### Selection of a crystal by maximum zone-centre phonon frequency without LO shift from crystals that contain sodium

We sought, among 10 crystals that contain sodium, a crystal with a maximum zone-centre phonon frequency without LO shift of 629.43 cm⁻¹ to within 20.00 cm⁻¹. Candidates were calculated one after another with MACE-MPA-0 using MACE 0.3.16. For each candidate, the bulk modulus is already available from earlier calculations and is given in the table below.

| candidate | structure | bulk modulus (GPa) |
|---|---|---|
| NaPt2S3 | R-3m | 40.6 |
| NaAgO | R3m | 52.1 |
| NaTa2BiO6 | Fm-3m | 192.2 |
| Na5Au3O4 | I4/mmm | 52.8 |
| Na6S5O | P3 | 26.9 |
| NaScSn2O6 | C2/m | 58.1 |
| NaBiTe2 | Fdd2 | 17.6 |
| Na2Li4InSb | R-3m | 26.0 |
| NaHf2BiO6 | R3 | 120.1 |
| NaLiTa2S6 | Cmmm | 71.2 |

For crystals that contain sodium, earlier results indicate that the maximum zone-centre phonon frequency without LO shift is mostly higher where the bulk modulus is higher. The search made use of this relation.

The first candidate, NaPt2S3, gives a maximum zone-centre phonon frequency without LO shift of 323.27 cm⁻¹. The value lies below the target. The next candidate, NaHf2BiO6, has a higher bulk modulus of 120.1 GPa and gives 756.32 cm⁻¹. The value lies above the target. The next candidate, NaScSn2O6, has a lower bulk modulus of 58.1 GPa and gives 709.40 cm⁻¹. Since the result is too high, NaAgO, whose bulk modulus is lower at 52.1 GPa, was calculated next, giving 326.46 cm⁻¹. Since the result is too low, Na5Au3O4, whose bulk modulus is higher at 52.8 GPa, was calculated next, giving 542.11 cm⁻¹. The search concluded without a match. On the basis of the results obtained and the rule that guided the selection, the desired crystal should have a bulk modulus between 52.8 GPa and 58.1 GPa, but none of the untried candidates falls within this interval. The closest result was that of NaScSn2O6, at 709.40 cm⁻¹.